The aim was to find the share of Ge replaced by C at which the bulk modulus of Si5Ge6Pb (Cm) reached 103 GPa, within 4 GPa. This was answered with PET-MAD-S 1.6 calculations in UPET 0.3.1. Only the settings 33.3, 50, 83.3 and 100 % were available for the runs.

The run at 83.3 % came first and gave 154 GPa.

Too high so far. One run alone could not show the direction, and a second was made at 50 %, with 103 GPa. The result fell within the tolerance, and no further runs were needed.